The question here was which of the 8 crystals of space group C2/m reaches a volume per atom of 9.03 Å³ to within 0.60 Å³. I used LDA in GPAW 26.7.0 and calculated the candidates one after the other.

The table below lists the mean atomic mass of each candidate, which was already known.

| candidate | mean atomic mass (u) |
|---|---|
| Nb2W3Mo2 | 132.7 |
| K2IBr | 71.2 |
| Ge4Te2SeS | 82.1 |
| NbAs2 | 80.9 |
| HfNb2MoC4 | 63.5 |
| Si3SnO8 | 27.6 |
| SiSn | 73.4 |
| Nb6C5 | 56.1 |

My choice was guided by a trend in earlier results for crystals of space group C2/m: those with a higher mean atomic mass mostly also have a larger volume per atom.

For Nb2W3Mo2, the first candidate, I got a volume per atom of 15.65 Å³.

Because the result was too high, I looked for a lower mean atomic mass and chose Ge4Te2SeS at 82.1 u. I got 22.21 Å³.

The result for Ge4Te2SeS moved away from the target, against the rule of thumb, so the mean atomic mass is clearly not all that matters. I continued the search anyway. To bring the result down, I went to Si3SnO8, which has a lower mean atomic mass (27.6 u). Its result was 8.67 Å³.

This crystal matches the target of 9.03 Å³ within the tolerance, which ended my search.